The task is to identify which of 10 crystals of space group I-42d has a c-axis lattice thermal conductivity at 300 K of 8.54 W/(m K), within 0.70 W/(m K). The c-axis lattice thermal conductivity at 300 K is calculated for one candidate at a time with PBEsol in VASP.

The candidates and their transverse speed of sound, as obtained in earlier calculations, are listed in the table below.

```
candidate,transverse speed of sound (km/s)
In2BiAs,1.73
MgGeN2,4.24
CuPN2,4.41
AgBO2,3.50
GeO2,2.17
CdGeP2,2.83
MgCdTe2,1.62
NaBO2,5.39
SiS2,2.87
ZnBeS2,3.71
```

For crystals of space group I-42d, earlier results indicate that the c-axis lattice thermal conductivity at 300 K is mostly higher where the transverse speed of sound is higher. This trend is used to select the next candidate.

1. For MgGeN2, the first candidate, the calculated c-axis lattice thermal conductivity at 300 K is 62.27 W/(m K).
2. To lower the result, the next crystal has a lower transverse speed of sound: MgCdTe2, at 1.62 km/s. Its calculation gives 4.81 W/(m K).
3. A straight line through the last two results puts the target at a transverse speed of sound of about 1.79 km/s. Of the remaining candidates, In2BiAs comes nearest (1.73 km/s), and it gives 3.86 W/(m K).
4. Contrary to the rule of thumb, the result for In2BiAs is further from the target than before. This shows that the transverse speed of sound is not all that matters, and the search goes on. With the result too low, a candidate with a higher transverse speed of sound is selected, namely GeO2 at 2.17 km/s. It yields 8.04 W/(m K).

This crystal matches the target of 8.54 W/(m K) within the tolerance. The search ends after four runs.